The 11 crystals of space group C222 considered here are calculated one at a time with r2SCAN in VASP, until one gives a Fermi velocity of 3.83 ×10⁵ m/s within 0.30 ×10⁵ m/s. The mean nearest-neighbour distance of each candidate is known from earlier calculations and is listed below.

```
candidate  mean nearest-neighbour distance (Å)
SiGePb2                                  2.895
GaInSb2                                  2.904
InPd2Ge                                  2.617
GaAlSb2                                  2.813
InBSb2                                   2.586
InAlSb2                                  2.878
Ti2SiGe                                  2.525
V2H                                      1.778
V2Cl                                     2.388
V2O                                      1.991
SiGeSn2                                  2.792
```

Earlier results for crystals of space group C222 show that those with a larger mean nearest-neighbour distance mostly have a higher Fermi velocity. This guides the choice of candidate.

The first calculation, for V2O, yields 1.97 ×10⁵ m/s.

The value lies below the target, so V2Cl, whose mean nearest-neighbour distance of 2.388 Å is larger, is calculated next, giving 2.55 ×10⁵ m/s.

With the result below the target, Ti2SiGe follows, having a mean nearest-neighbour distance of 2.525 Å, which is larger. Its result is 3.79 ×10⁵ m/s.

With the target of 3.83 ×10⁵ m/s met within the tolerance, the search ends here, after three runs, with this crystal.